# Determination of the strain along [001] under uniaxial stress at which NbCrN2 (P4/mmm) attains a prescribed density

It is asked at which strain along [001] under uniaxial stress the density of NbCrN2 (P4/mmm) reaches 7.47 g/cm³, within 0.01 g/cm³. The question is answered by calculations with PBEsol in Quantum ESPRESSO. The settings open to calculation are restricted to -0.8, 0, +0.8 and +1.6 %.

At 0 %, the first run yields 7.43 g/cm³. The value obtained so far is too low. Since stretching a crystal usually lowers its density, the next run is made at -0.8 %, which gives 7.47 g/cm³. This value lies within the tolerance of the target, so the search is concluded after two runs.